## Adjustment of biaxial strain in its plane to reach a prescribed minimum direct gap for InTe (single layer)

For InTe (single layer), the biaxial strain in its plane giving a minimum direct gap of 1.61 eV within 0.02 eV is located with LDA calculations in CP2K. Runs are restricted to 0, +0.5, +1 and +2 %, and no other settings can be used.

A first run is made at 0 %, giving 1.72 eV.

The opening run at the outermost setting gave too high a value. The search was accordingly continued on the only side left, with +0.5 %, for which 1.62 eV was obtained.

The target of 1.61 eV is thus met within the tolerance, and the search is concluded after two runs.